This search uses SevenNet-l3i5 in SevenNet to find the biaxial strain in the (11-20) plane at which CdTe (wurtzite) reaches a density of 5.42 g/cm³ within 0.01 g/cm³. Only a fixed set of settings is available for the runs, namely 0, +1, +2 and +3 %.

A first run at 0 % returns 5.47 g/cm³. The result so far is too high. Since stretching a crystal usually lowers its density, the next setting should lie on the side that corrects this, so we ran +2 %, which gave 5.37 g/cm³. Assuming the result changes linearly through the last two runs, the target lies at about +1.0 %. Using the nearest possible setting, +1 %, we obtain 5.42 g/cm³. That is close enough to the target of 5.42 g/cm³, and no further runs were needed. In total the search took three runs.